To see at which biaxial strain in the (001) plane AgI (P4/nmm) attains a density of 6.401 g/cm³, within 0.006 g/cm³, we run a sequence of calculations with PBE+D3(BJ) in GPAW. The calculations are limited to a fixed set of settings, namely -1.5, 0, +1.5 and +3 %, and no values in between are available.

We begin at 0 % and obtain 6.463 g/cm³. The value so far is too high. Since stretching a crystal usually lowers its density, the next setting should lie on the side this indicates, and so we take +1.5 %, which gives 6.425 g/cm³.

A linear estimate from the last two runs puts the target at roughly +2.4 %. The nearest setting is +3 %, which gives 6.399 g/cm³. The result is close enough to the target of 6.401 g/cm³, and no further runs are needed.